**Biaxial strain in the (010) plane as a route to a target minimum direct gap in SiSn3O8 (Pmmm)**

The question is at which biaxial strain in the (010) plane the minimum direct gap of SiSn3O8 (Pmmm) reaches 0.46 eV, within 0.04 eV. Calculations with PBE in the unnamed code answer it. Calculations are available only at -2, -1, 0, +1 and +2 %, so the answer must be chosen from these settings.

The search begins at 0 % with a value of 0.84 eV. This is too high, and one run does not show which way to go, so a second run follows at -2 %. It gives 1.22 eV. A linear estimate places the target at about +2.0 %. At +2 %, the nearest available setting, the result is 0.46 eV. This meets the target of 0.46 eV within the tolerance, and no further runs are needed.